# The Young's modulus of crystals that contain platinum and selection of a candidate with the target value

A crystal with a Young's modulus of 186 GPa, within 8 GPa, was searched for among 11 crystals that contain platinum. To this end, the Young's modulus was computed with MACE 0.3.16, using MACE-MPA-0, for one candidate at a time. The following table lists the candidates together with their volume per atom, taken from earlier calculations.

| candidate | volume per atom (Å³) |
|---|---|
| La2Ag3Pt3 (Amm2) | 21.6 |
| CuAu2Pt3 (C2/m) | 15.8 |
| CoPtSiGe (P2_1/m) | 14.2 |
| CoNiPt2 (Pmm2) | 13.6 |
| Fe3Pt2 (Immm) | 13.7 |
| Cu4Pt (Immm) | 12.8 |
| FeCoNiPt (P4/mmm) | 12.7 |
| Fe5Ni4Pt3 (Pm) | 12.8 |
| AlGa7Pt4 (P-43m) | 18.0 |
| TaPt2Mo (Pmm2) | 15.8 |
| Al6PtRu5 (C2/m) | 13.6 |

The choice of the next candidate was based on earlier results for crystals that contain platinum, according to which a larger volume per atom is mostly accompanied by a lower Young's modulus.

For CuAu2Pt3, the first candidate, the Young's modulus was calculated as 130 GPa. This result is too low, so a crystal with a smaller volume per atom was chosen next: CoPtSiGe, whose volume per atom is 14.2 Å³. It gave 189 GPa. Agreement within the tolerance was thereby obtained, and the search among the crystals was ended after two runs.